We look for a crystal among 13 crystals that contain nickel with a longitudinal speed of sound of 5.894 km/s, to within 0.080 km/s. Each run covers one candidate, with MACE-MPA-0 in MACE. The mean atomic mass of each candidate is already known:

```
candidate,structure,mean atomic mass (u)
FeNiSb,P-62m,78.77
Fe2Ni3Pt3,P-4m2,109.13
ZnNi3C,Pm-3m,50.69
Co4Ni3Cu,P-4m2,59.42
Hf3TiNi4Si4,P-43m,77.54
CoNi3Cu4,R3m,61.15
TiNiGe,P-62m,59.73
Ni4Pt4Si5Ge3,Pm,85.84
ScNi2Pt3,Cmmm,124.60
FeCoNi2,I-4m2,58.04
In2Ni3Bi2,C2/m,117.67
Ni2PtSi6,I4/mmm,53.44
Mn2GaCdNi4,R-3m,65.85
```

In earlier results for crystals that contain nickel, the longitudinal speed of sound is mostly lower where the mean atomic mass is higher. This is used to pick candidates. The first calculation, for Hf3TiNi4Si4, gives 5.605 km/s. The result is below the target, so the next candidate has a lower mean atomic mass. Mn2GaCdNi4, at 65.85 u, gives 4.772 km/s. The result for Mn2GaCdNi4 runs against the rule of thumb, showing that mean atomic mass is not the only factor. We continue. Since the value is too low, we pick ZnNi3C, whose mean atomic mass is lower at 50.69 u. The result is 5.871 km/s. This is the crystal that was looked for, and the search ends.